Tuning the density of states near the Fermi level of MnAl2Co (P4/mmm) through the share of Al replaced by In

We search for the share of Al replaced by In that gives MnAl2Co (P4/mmm) a density of states near the Fermi level of 0.97 states/eV per atom within 0.01 states/eV per atom. The density of states near the Fermi level is calculated with PBE in VASP 6.6.1. Only the settings 0, 25, 50, 75 and 100 % are available for calculation.

A first calculation at 25 % gives 0.79 states/eV per atom. The result is below the target. A second run at 0 % is needed to find the direction. It gives 0.72 states/eV per atom. A linear estimate from the last two runs places the target near 89 %. The run at 100 %, the nearest available setting, gives 1.00 states/eV per atom. Between 25 % and 100 % the value crosses the target. At 75 %, within that range, the result is 0.97 states/eV per atom. The target is met within the tolerance. The search ends with this run.